Searching crystals that contain potassium for a target minimum direct gap

The question is which of the 10 crystals that contain potassium reaches a minimum direct gap of 5.81 eV within 0.20 eV. Each candidate gets its own calculation with HSE06 in VASP 6.6.1. The geometries come from an earlier relaxation with r2SCAN.

The mean atomic mass of each candidate is listed below. These values are already known.

\begin{tabular}{lr}
\hline
candidate & mean atomic mass (u) \\
\hline
KZn4As3 (P4/mmm) & 65.67 \\
KGaSiO4 (P6\_3) & 28.70 \\
KBe2BO3F2 (R32) & 17.10 \\
KScHf2O6 (Pmm2) & 53.70 \\
K2Mg2SbP (P4mm) & 46.59 \\
K2LiVS4 (Fddd) & 33.04 \\
KTaO3 (cubic perovskite) & 53.61 \\
K2NaRhF6 (Fm-3m) & 31.81 \\
KSnAs (P6\_3mc) & 77.58 \\
KMgBiH6 (P3m1) & 30.94 \\
\hline
\end{tabular}

In crystals that contain potassium, mean atomic mass and minimum direct gap mostly move in opposite directions, according to earlier results. So a higher mean atomic mass points to a smaller minimum direct gap. This guides the choice.

KTaO3 goes first and gives 4.15 eV. The value is too low. So the next pick is K2Mg2SbP, whose mean atomic mass is lower, at 46.59 u. It gives 1.84 eV. K2Mg2SbP moved the result the wrong way despite its mean atomic mass. The mean atomic mass does not decide everything. The search continues. With the result too low, the search turns to a lower mean atomic mass. KBe2BO3F2, with 17.10 u, gives 8.20 eV. A straight line through the last two results reaches the target at a mean atomic mass near 28.18 u. The closest candidate still left is KGaSiO4 (28.70 u), which gives 5.94 eV. This crystal meets the target of 5.81 eV. The search stops here.